Which pressure puts the density of ZrTi5 (P-6m2) where we want it

At what pressure does ZrTi5 (P-6m2) reach a density of 5.7 g/cm³, to within 0.1 g/cm³? Calculations with r2SCAN in VASP can settle this. For this one, runs can be done at 0, 5, 10 and 20 GPa and nowhere in between.

The first run, at 10 GPa, gives 5.4 g/cm³. At this point the result is too low. The physics helps here: pressure raises the density. So 20 GPa is the sensible next step, and it returns 5.8 g/cm³. The result is within the tolerance around the target, which ends the search after two runs.